The volume per atom of NiSi2 (fluorite) as a function of biaxial strain in the (111) plane

The task is to find the biaxial strain in the (111) plane at which NiSi2 (fluorite) has a volume per atom of 13.830 Å³, to within 0.060 Å³. Calculations with PBE, run in Quantum ESPRESSO, are used for this. For this question, the available settings are -1.5, 0, +1.5 and +3 % only.

The search starts at 0 %. The result there is 13.463 Å³. So far the value is too low. It is known that stretching a crystal usually gives it more volume. The search therefore moves to +1.5 %, with the result 13.700 Å³. The last two results, joined by a straight line, meet the target at about +2.3 %. At +3 %, the available setting closest to this, the result is 13.980 Å³. The search ends without a match. Between the neighbouring settings +1.5 % and +3 % the result passes the target of 13.830 Å³, yet both results lie outside the tolerance. +1.5 % comes closest, at 13.700 Å³. Linear interpolation puts the target at about +2.2 %.

The following table gives the runs in the sequence in which they were carried out.

```json
[
  {"strain (%)": 0, "volume per atom (Å³)": 13.463},
  {"strain (%)": 1.5, "volume per atom (Å³)": 13.700},
  {"strain (%)": 3, "volume per atom (Å³)": 13.980}
]
```